## The pressure at which H2C11OF4 (P-1) reaches a desired band gap

To find where the band gap of H2C11OF4 (P-1) comes to 1.945 eV, within 0.030 eV, we vary the pressure and calculate each setting with SCAN in VASP 6.6.1. Before these calculations, r2SCAN+D3(BJ) relaxes the crystal structures. Only the settings 0, 2, 4 and 6 GPa are available for calculation.

At 4 GPa, the calculation returns 1.553 eV. Too low. To find the direction, we add a run at 0 GPa and obtain 1.951 eV. That meets the target of 1.945 eV within the tolerance, so no further runs are needed.